We look among 15 crystals of four elements for one with an effective electron mass of 0.440 mₑ, within 0.030 mₑ. The effective electron mass is calculated for one candidate at a time, with r2SCAN in VASP.

Earlier calculations provide the following values of band gap.

| candidate | band gap (eV) |
|---|---|
| Y2Sc5AlN8 (C222) | 0.6 |
| Sc2AsPO8 (I-4m2) | 4.9 |
| Cd2SiGeP4 (I-4) | 1.6 |
| YScIn2N4 (I-4m2) | 1.6 |
| SrCaZr2O6 (Imm2) | 4.3 |
| Ca4SnPbO8 (P2/m) | 2.5 |
| Al2InBiP2 (Cm) | 0.9 |
| Al2GaInN4 (P3m1) | 1.5 |
| ZnCd5SeS5 (P31m) | 1.6 |
| In4SeC2S (I-4) | 0.8 |
| ScGaIn2O6 (R3) | 3.0 |
| GaInBN3 (Imm2) | 1.4 |
| InAgSi2O6 (I-42m) | 0.7 |
| TaNb2BiO10 (Amm2) | 1.8 |
| ZnInSbTe (R3m) | 0.6 |

Among crystals of four elements, those with a larger band gap mostly have a larger effective electron mass, according to earlier results. The search uses this trend.

The first candidate is Y2Sc5AlN8. Its effective electron mass comes out at 0.260 mₑ. Below the target, the search moves to a larger band gap and takes GaInBN3 (1.4 eV). This gives 0.197 mₑ. GaInBN3 breaks the rule of thumb. Its result lies further from the target. Other factors besides band gap matter. The search continues. Since the value is too low, we try Ca4SnPbO8. Its band gap of 2.5 eV is larger. The result is 0.447 mₑ. This is the crystal sought. In total, three runs were made.